# Target volume per atom of TaCo5IrMo (Amm2): scan over biaxial strain in the (001) plane

The task was to find the biaxial strain in the (001) plane at which the volume per atom of TaCo5IrMo (Amm2) reached 12.867 Å³, within 0.020 Å³. This was answered with calculations using PBE in VASP. The available settings were 0, +1, +2 and +3 %, and no runs were made at other values.

We started at 0 %, which gave 12.384 Å³.

The result was too low, and it is known that stretching a crystal usually gives it more volume. The search therefore moved to +2 %, which gave 12.705 Å³.

A straight line through the last two runs reached the target at about +3.0 %. The nearest available setting was +3 %, which gave 12.869 Å³.

This was within the tolerance, and the search ended there.